### A crystal with a chosen minimum optical phonon frequency among crystals of space group R3

Which of 11 crystals of space group R3 has a minimum optical phonon frequency of 114.0 cm⁻¹, within 2.0 cm⁻¹? Each candidate is calculated in turn. The calculations use MACE-MPA-0 in MACE. Earlier calculations supply the bulk modulus. The table gives it for every candidate.

| candidate | bulk modulus (GPa) |
|---|---|
| Al3InO6 | 202.41 |
| LaRu2SbO6 | 134.98 |
| Ni2PtTeO6 | 153.29 |
| AlFeBi2O6 | 104.54 |
| Sc3BiO6 | 145.53 |
| MgGeSn2O6 | 126.09 |
| HfNiBi2O6 | 109.57 |
| Ni4Si3Sn | 138.80 |
| ZnCo4Ge3 | 165.06 |
| Mn2CdSnO6 | 158.25 |
| Nb3AlCuMo3 | 184.57 |

The candidates are crystals of space group R3. For such crystals of space group R3, earlier results link a higher bulk modulus with a higher minimum optical phonon frequency in most cases. The choice relies on this link. LaRu2SbO6 is calculated first. Its minimum optical phonon frequency is 88.0 cm⁻¹. The result is below the target. So a crystal with a higher bulk modulus comes next: ZnCo4Ge3, at 165.06 GPa. It yields 114.7 cm⁻¹. This is the crystal sought. The search is complete.